## Screening crystals of three elements for a target band gap

Using the unnamed code with r2SCAN, the workflow calculates the band gap of 11 crystals of three elements one by one until it finds a value of 3.1 eV, within 0.2 eV.

The table below lists the mean nearest-neighbour distance of each candidate, as known from earlier calculations.

```
candidate     structure  mean nearest-neighbour distance (Å)
Al4Sb3As           Amm2                                 2.58
RbKSr6            P-6m2                                 4.35
ZrAl2O5            Cmcm                                 1.88
SiGe3Sn2         Cmc2_1                                 2.48
Nb4VN5           I4/mmm                                 2.15
Zn3GeO4          P4/mmm                                 2.10
AlGaAu     half-Heusler                                 2.61
MgGeN2              R3m                                 1.87
YScSn            I4/mmm                                 3.10
Si5GeC6            P3m1                                 1.89
Si2CO6               C2                                 1.48
```

Earlier results for crystals of three elements indicate that a larger mean nearest-neighbour distance mostly goes with a smaller band gap, and the workflow uses this to choose among the candidates.

1. The first candidate is Nb4VN5, whose band gap comes out as 0.0 eV.
2. The result falls short of the target, so the search moves to Si2CO6, whose mean nearest-neighbour distance of 1.48 Å is smaller. It gives 7.1 eV.
3. Following a straight line through the previous two results, the target should lie at a mean nearest-neighbour distance near 1.86 Å. Of the crystals not yet calculated, MgGeN2 (1.87 Å) is closest, giving 0.7 eV.

After three runs, the workflow stops without a crystal that meets the target of 3.1 eV. The results and the search rule both point to a mean nearest-neighbour distance between 1.48 Å and 1.87 Å, but no candidate left untried lies there. Of the crystals computed, MgGeN2 came nearest, with 0.7 eV.